## A target formation energy among crystals that contain potassium

Which of 10 crystals that contain potassium has a formation energy of -2.81 eV/atom, within 0.05 eV/atom? We calculated the formation energy one candidate at a time with RPA@r2SCAN in VASP. The crystal structures had been relaxed beforehand with HSE06.

The mean atomic mass, already known for every candidate, is listed below.

```
candidate         structure  mean atomic mass (u)
KTaO3                   R-3                    54
KNbO3      cubic perovskite                    36
KTaO3      cubic perovskite                    54
KGaO2                  R-3m                    35
KNaNb2O6             P4/mmm                    34
KNbO3                  P4mm                    36
KN3                    R-3m                    20
KLi7O4                P-43m                    13
KNaTa2O6             P4/mmm                    52
KNaTaNbO6              Pmmm                    43
```

Earlier results for crystals that contain potassium show that those with a higher mean atomic mass mostly have a lower formation energy, which guides the choice among these candidates.

A first calculation for KTaO3 (cubic perovskite) yields a formation energy of -2.88 eV/atom. Too low, so a lower mean atomic mass was needed next. KNaTa2O6, with a mean atomic mass of 52 u, yields -2.86 eV/atom. This is within the tolerance, so the crystal sought has been found after two runs.